For MoSnS4 (Cmmm), the pressure is sought at which the lattice parameter a comes to 7.9727 Å, with a tolerance of 0.0060 Å. Each run is a PBEsol calculation in VASP 6.6.1. Calculations are available only at 0, 1, 2 and 3 GPa.

The first run, at 2 GPa, gives 7.8921 Å. It is known that pressure usually shortens the lattice parameters. Given a result that is too low, the search continued with 1 GPa, which gave 7.9313 Å. A straight line through the last two runs reaches the target at about -0.1 GPa. The nearest available setting is 0 GPa, which gives 7.9730 Å. This lies within the tolerance, and the search ends after three runs.